MACE calculations with MACE-MPA-0 guide the search. The target is a mean nearest-neighbour distance of 2.5784 Å for ZrTaSi2 (R-3m), within 0.0020 Å. We vary the biaxial strain in the (0001) plane. We restrict the search to the settings we can compute, which are -2, -1, 0, +1 and +2 %.

We begin with 0 %. This gives 2.5948 Å. Physics points the way here: stretching a crystal usually moves its atoms apart. With the value too high, we pick -1 %. The result is 2.5865 Å. We draw a straight line through the last two results. It hits the target near -2.0 %. We run at -2 %, the closest setting, and get 2.5783 Å. We are within the tolerance now, and the search stops after three runs.